# Which of the crystals with the Heusler structure reaches the wanted elastic constant C44

The question here is which of 13 crystals with the Heusler structure has an elastic constant C44 of 112.27 GPa, within 4.00 GPa. The elastic constant C44 was calculated with r2SCAN in VASP 6.6.1, for one candidate at a time. Earlier calculations give the volume per atom of every candidate. These values are collected in the table below.

```
candidate  volume per atom (Å³)
TiCo2Sn                    13.9
LaCdHg2                    25.2
FeCo2Pb                    14.0
AlRu2Mo                    14.1
ScTaFe2                    14.2
V2FeMo                     12.9
HfRu2Sn                    16.4
FeCo2Ge                    11.6
TaAlFe2                    12.6
CdAg2Au                    18.1
AlFe2W                     12.3
ZrFe2Sn                    14.9
MgScAg2                    18.9
```

The choice is guided by earlier results for crystals with the Heusler structure: those with a larger volume per atom mostly have a lower elastic constant C44.

For the first candidate, FeCo2Pb, the calculation yields an elastic constant C44 of 71.89 GPa. The result falls short of the target, which points to a crystal with a smaller volume per atom. For FeCo2Ge, with 11.6 Å³, the value is 135.96 GPa. From the last two results, a straight line suggests a volume per atom of about 12.5 Å³. The nearest candidate still available is TaAlFe2, with 12.6 Å³, and its result is 162.58 GPa. The result for TaAlFe2 moved away from the target, against the rule of thumb, so the volume per atom is not all that matters here. The search continues nonetheless. Since the result is too high, we moved to a larger volume per atom and calculated TiCo2Sn (13.9 Å³), obtaining 113.62 GPa. This crystal is the one we were looking for, and the search ends here.